Choosing the biaxial strain in the (001) plane that gives Fe6CoPt (P4/mmm) a wanted density

The question is at which biaxial strain in the (001) plane the density of Fe6CoPt (P4/mmm) reaches 10.320 g/cm³, within 0.005 g/cm³. Calculations with PBEsol in VASP answer it. The available settings are limited to -0.5, 0, +0.5 and +1 %.

The first run is at 0 %. It gives 10.384 g/cm³. The current value is too high. From physics, stretching a crystal usually lowers its density. The search therefore moves to +0.5 %. This run gives 10.350 g/cm³. Drawing a straight line through the last two results gives about +0.94 % for the target. The nearest setting available is +1 %. It yields 10.317 g/cm³. The result falls inside the tolerance. The search is complete.